### The minimum direct gap of crystals that contain tin: a targeted search

Which of 15 crystals that contain tin has a minimum direct gap of 2.273 eV, within 0.090 eV? The candidates are calculated one by one with PBEsol in SIESTA. Values of the formation energy, known from earlier calculations, are tabulated below for all candidates.

```json
[
  {"candidate": "WSnO5", "structure": "Pmc2_1", "formation energy (eV/atom)": -1.8016},
  {"candidate": "Ca2ZrSnS6", "structure": "P2_1/c", "formation energy (eV/atom)": -1.4996},
  {"candidate": "K2SnF6", "structure": "Fm-3m", "formation energy (eV/atom)": -2.8838},
  {"candidate": "ZrSnO4", "structure": "Pmn2_1", "formation energy (eV/atom)": -2.5918},
  {"candidate": "CsKSn2Br6", "structure": "P4/mmm", "formation energy (eV/atom)": -1.4255},
  {"candidate": "SnPb3Te2Se2", "structure": "C2/m", "formation energy (eV/atom)": -0.4647},
  {"candidate": "Ge3SnTe4", "structure": "C2/m", "formation energy (eV/atom)": -0.1656},
  {"candidate": "Si2GeSnO8", "structure": "P2/m", "formation energy (eV/atom)": -2.1136},
  {"candidate": "Sc2SnPbO6", "structure": "R3", "formation energy (eV/atom)": -2.6393},
  {"candidate": "Hf3SnO8", "structure": "Pmmm", "formation energy (eV/atom)": -3.1045},
  {"candidate": "Si11Sn", "structure": "P-4m2", "formation energy (eV/atom)": 0.0527},
  {"candidate": "HfGe2SnO8", "structure": "Cmm2", "formation energy (eV/atom)": -2.0878},
  {"candidate": "SiSn", "structure": "wurtzite", "formation energy (eV/atom)": 0.1500},
  {"candidate": "BaSnS3", "structure": "P6_3/mmc", "formation energy (eV/atom)": -1.1813},
  {"candidate": "SnSe2O6", "structure": "Pa-3", "formation energy (eV/atom)": -0.8565}
]
```

Within crystals that contain tin, earlier results show a smaller minimum direct gap mostly accompanying a higher formation energy, which guides the selection.

Starting with ZrSnO4, the calculation gives a minimum direct gap of 1.828 eV.

Since the value is too low, a candidate with a lower formation energy follows, namely K2SnF6 with −2.8838 eV/atom. The calculation gives 5.101 eV.

A straight line through the last two results puts the target at a formation energy of about −2.6315 eV/atom. Of those left, Sc2SnPbO6 comes nearest (−2.6393 eV/atom), and it gives 2.246 eV.

The search is complete, since this crystal meets the target, 2.273 eV.